The task is to determine the strain along [001] under uniaxial stress that brings the uniaxial stress of InP (zinc blende) to 1.805 GPa within 0.200 GPa. All runs use PBE in VASP. The set of permitted settings is -3, -1.5, +1.5 and +3 %. Runs outside this set are not possible.

The first run, at -1.5 %, gives -0.802 GPa. Value so far: too low. Known behaviour: more stretching needs more tensile stress. Next setting: +1.5 %, result 0.857 GPa. Drawing a straight line through the last two points puts the target near +3.2 %. The run at +3 %, the closest available setting, gives 1.760 GPa. The result meets the target of 1.805 GPa within tolerance. The search ends after three runs.